Screening crystals of three elements for a chosen value of the net spin moment per atom

The question here is which of 13 crystals of three elements has a net spin moment per atom of 1.008 μB, within 0.060 μB. The net spin moment per atom is calculated for one candidate at a time with PW91 in VASP. Before these calculations, all structures were relaxed with PBE.

From earlier calculations, the density of states near the Fermi level is available for every candidate. These values appear in the table that follows.

```json
[
  {"candidate": "MnFeCo6", "structure": "Fm-3m", "DOS within 0.2 eV of the Fermi level (states/eV per atom)": 1.589},
  {"candidate": "Ba2RuO4", "structure": "I4/mmm", "DOS within 0.2 eV of the Fermi level (states/eV per atom)": 0.622},
  {"candidate": "CrHg2O4", "structure": "I4/mmm", "DOS within 0.2 eV of the Fermi level (states/eV per atom)": 0.354},
  {"candidate": "MnFeNi6", "structure": "P4/mmm", "DOS within 0.2 eV of the Fermi level (states/eV per atom)": 0.794},
  {"candidate": "TaMnP2", "structure": "P-3m1", "DOS within 0.2 eV of the Fermi level (states/eV per atom)": 0.554},
  {"candidate": "Hf3V2N5", "structure": "Immm", "DOS within 0.2 eV of the Fermi level (states/eV per atom)": 0.542},
  {"candidate": "FeNi2Ir", "structure": "Pmm2", "DOS within 0.2 eV of the Fermi level (states/eV per atom)": 1.267},
  {"candidate": "V2Si3C5", "structure": "P3m1", "DOS within 0.2 eV of the Fermi level (states/eV per atom)": 0.416},
  {"candidate": "Fe2CoNi", "structure": "P2/m", "DOS within 0.2 eV of the Fermi level (states/eV per atom)": 1.013},
  {"candidate": "Ti4CrN5", "structure": "R-3m", "DOS within 0.2 eV of the Fermi level (states/eV per atom)": 0.449},
  {"candidate": "MnRuO3", "structure": "R3c", "DOS within 0.2 eV of the Fermi level (states/eV per atom)": 0.408},
  {"candidate": "TiTaO4", "structure": "Cmmm", "DOS within 0.2 eV of the Fermi level (states/eV per atom)": 0.558},
  {"candidate": "ScTaCo2", "structure": "P4/mmm", "DOS within 0.2 eV of the Fermi level (states/eV per atom)": 1.167}
]
```

Among crystals of three elements, a higher density of states near the Fermi level has mostly gone with a larger net spin moment per atom in earlier results, and the choice of candidates follows this.

For Hf3V2N5, the first candidate, the net spin moment per atom comes out as 0.291 μB.

With the value too low, ScTaCo2 follows, having a higher density of states near the Fermi level of 1.167 states/eV per atom. It gives 0.275 μB.

The result for ScTaCo2 moved away from the target, against the rule of thumb, so density of states near the Fermi level is not all that counts. The search continues. Next comes MnFeCo6, chosen for its higher density of states near the Fermi level of 1.589 states/eV per atom because the last result was too low, and it yields 1.622 μB.

A straight line through the last two results puts the target at a density of states near the Fermi level of about 1.397 states/eV per atom. Of the candidates left, FeNi2Ir comes nearest at 1.267 states/eV per atom, and it gives 0.999 μB.

Here the tolerance is met, and this crystal is the one that was looked for.